Out of 13 crystals of four elements, one is sought whose formation energy equals −0.9761 eV/atom within 0.0900 eV/atom. The formation energy is computed candidate by candidate with PBEsol in the unnamed code. Earlier calculations give the mean nearest-neighbour distance of each candidate. The values are listed below.

| candidate | mean nearest-neighbour distance (Å) |
|---|---|
| Li2NbBiO6 (P4/m) | 2.067 |
| VCuAsO6 (Cc) | 1.722 |
| TiVFeO5 (Amm2) | 1.883 |
| MnCoTeC (Pmn2_1) | 2.072 |
| Zr2Hf2CN3 (R3m) | 2.260 |
| TiNbRhMo (F-43m) | 2.710 |
| WMoSi2Ge2 (P4/mmm) | 2.623 |
| Ni6Ru2Si3Ge (Pm) | 2.333 |
| Mg2AlAuTe4 (I-42m) | 2.680 |
| Sc2Hf2CuAg3 (I4mm) | 2.845 |
| Ga2In3As2P3 (R3m) | 2.488 |
| Fe7RhRe4Si4 (P-43m) | 2.450 |
| ZrTiPb2O6 (I4mm) | 2.046 |

Earlier results for crystals of four elements show that a larger mean nearest-neighbour distance mostly goes with a higher formation energy. This trend guides the choice of candidates.

The search starts with Zr2Hf2CN3, which gives −1.6987 eV/atom. The value falls short of the target, so the search moves to a larger mean nearest-neighbour distance. The next candidate, Ga2In3As2P3, has 2.488 Å. It yields −0.2296 eV/atom. Fitting a straight line through the last two results points to a mean nearest-neighbour distance of about 2.372 Å. Ni6Ru2Si3Ge is the closest candidate left, at 2.333 Å, and gives −0.4972 eV/atom. The search ends without a match. The results so far and the rule that guided the search put the mean nearest-neighbour distance of the wanted crystal between 2.260 Å and 2.333 Å. None of the untried candidates falls in that range. The closest result was that of Ni6Ru2Si3Ge, at −0.4972 eV/atom.